Finding a crystal with the wanted transverse speed of sound among crystals of space group F-43m that contain sulfur

Goal: find which of 8 crystals of space group F-43m that contain sulfur comes to a transverse speed of sound of 1.65 km/s, within 0.07 km/s. I ran PBEsol in VASP, one candidate after another. Earlier calculations already give the mean nearest-neighbour distance for all candidates. Here they are:

```
candidate  mean nearest-neighbour distance (Å)
PtTeS                                   2.4839
MgZnAl4S8                               2.3739
ReTeS                                   2.4866
MgAl4CdS8                               2.4241
Y4MgZnS8                                2.5018
WTeS                                    2.5152
ZnSO4                                   1.5407
HfTeS                                   2.6412
```

I chose the next candidate using a trend from earlier results for crystals of space group F-43m that contain sulfur: where the mean nearest-neighbour distance is larger, the transverse speed of sound is mostly lower. For MgZnAl4S8, the first one I calculated, the transverse speed of sound is 3.68 km/s. Since the result is above the target, I picked HfTeS, with a larger mean nearest-neighbour distance of 2.6412 Å. Its result is 1.66 km/s. This is the crystal I was looking for, so the search ends here.